The task was to find the biaxial strain in the (001) plane that brought the band gap of ZrHfGe2O8 (I-4) to 4.02 eV, within 0.02 eV. Calculations were done with PBE in GPAW. The available runs covered -2, -1, 0, +1 and +2 % and no other settings.

The search began at +1 %, with a result of 3.80 eV. Too low, with no direction known from one run: the next run was at -1 % and gave 4.01 eV. The value was within the tolerance, which ended the search.